## Finding the pressure that sets the elastic constant C11 of Li2S (antifluorite)

Which pressure brings the elastic constant C11 of Li2S (antifluorite) to 143 GPa? We accept results within 4 GPa. Each run is done with VASP at the PBE level. The list of possible settings is fixed: 0, 5, 10, 15 and 20 GPa. Runs at other settings are not possible.

The search begins at 0 GPa, with a result of 84 GPa.
Run one sat at the edge of the available settings. The value it gave was too low. So the search can only move one way from here. Next up is 10 GPa, which gives 124 GPa.
The last two runs suggest, by a straight line, a setting of about 14.8 GPa. The closest we can use is 15 GPa. It gives 142 GPa.
This matches 143 GPa within the tolerance. No further runs are needed.